Share of In replaced by Ga required for a chosen mean nearest-neighbour distance in In2SeS (P-6m2)

The aim is to find the share of In replaced by Ga at which In2SeS (P-6m2) has a mean nearest-neighbour distance of 2.5739 Å to within 0.0080 Å, using PBE+D3(BJ) in GPAW 26.7.0. Calculations can only be run at the following settings: 0, 25, 50, 75 and 100 %.

The run at 75 % comes out at 2.4663 Å. That is too low, and one run does not show which way to go, so we tried 25 % next, which gives 2.5530 Å. The change was in the right direction but too small, so the next run is at 0 %, giving 2.5918 Å. The search ends without a match. The results for 0 % and 25 %, which are neighbours, bracket 2.5739 Å, yet both fall outside the tolerance. 0 % comes closest with 2.5918 Å. Linear interpolation puts the target at about 12 %.

The table below summarises each run in turn, in the order carried out.

```
share replaced (%)	mean nearest-neighbour distance (Å)
75	2.4663
25	2.5530
0	2.5918
```